Among 12 crystals that contain oxygen, one with a band gap of 4.678 eV within 0.200 eV is sought. G0W0@HSE06 calculations in VASP treat one candidate at a time. Structures used here come from an earlier relaxation with HSE06. The mean atomic mass is already known for each candidate:

| candidate | structure | mean atomic mass (u) |
|---|---|---|
| BaZrO3 | cubic perovskite | 55 |
| Al2O3 | R-3c | 20 |
| CaTiO3 | I4/mcm | 27 |
| Ba2HfTiO6 | P4/mmm | 60 |
| BaSnO3 | cubic perovskite | 61 |
| Zr2HfTiO8 | Cmm2 | 45 |
| YCuSeO | P4/nmm | 62 |
| LaAlO3 | cubic perovskite | 43 |
| Li8SnPbO8 | Amm2 | 28 |
| Bi2O3 | P-3m1 | 93 |
| Na2CO3 | P6_3/mmc | 18 |
| YAlO3 | cubic perovskite | 33 |

Among crystals that contain oxygen, a higher mean atomic mass has mostly gone with a smaller band gap in earlier results. The choice of the next candidate relies on this, within crystals that contain oxygen only.

BaSnO3 comes first and gives 3.202 eV. The next candidate, Zr2HfTiO8, has a lower mean atomic mass of 45 u and gives 4.755 eV. This matches the target of 4.678 eV within the tolerance, so the crystal is the one looked for.